We seek the biaxial strain in the (001) plane at which W2Mo2Se7S (Pm) has a density of 7.87 g/cm³, to within 0.04 g/cm³. The answer comes from PBE+D3(BJ) calculations run in GPAW 26.7.0. No settings other than 0, +1.5, +3 and +4.5 % can be run.

The first setting tried is 0 %. It gives 8.14 g/cm³.
So far the value is too high. The relevant fact is that stretching a crystal usually lowers its density. Accordingly, +1.5 % is tried next. Its result is 7.95 g/cm³.
The value moved toward the target but did not reach it. A run further along, at +3 %, gives 7.76 g/cm³.
The settings +1.5 % and +3 % are neighbours, and their results enclose the target of 7.87 g/cm³. Both fall outside the tolerance. Of the two, +1.5 % is closer, with 7.95 g/cm³. The target would be reached at about +2.1 % on a straight line between them.

All runs discussed so far are collected in the following table, in the order of their execution.

| strain (%) | density (g/cm³) |
|---|---|
| 0 | 8.14 |
| 1.5 | 7.95 |
| 3 | 7.76 |